**Reaching a target Fermi velocity for Pd (fcc) by varying the pressure**

At which pressure does the Fermi velocity of Pd (fcc) reach 2.918 ×10⁵ m/s, within 0.005 ×10⁵ m/s? We answer this with PBE+SOC calculations in Quantum ESPRESSO. The crystal structures had been relaxed beforehand with r2SCAN. Runs are only possible at the following settings: 0, 1.5, 3, 4.5 and 6 GPa.

A first calculation at 0 GPa yields 2.812 ×10⁵ m/s. Next came 1.5 GPa, which gave 2.839 ×10⁵ m/s. It was chosen because the first run, made at the outermost setting, had produced a value that was too low, leaving only the settings on one side.

A straight line through the last two runs reaches the target at about 5.9 GPa. The nearest available setting is 6 GPa, which gives 2.915 ×10⁵ m/s. Since this lies within the tolerance, no further runs are needed.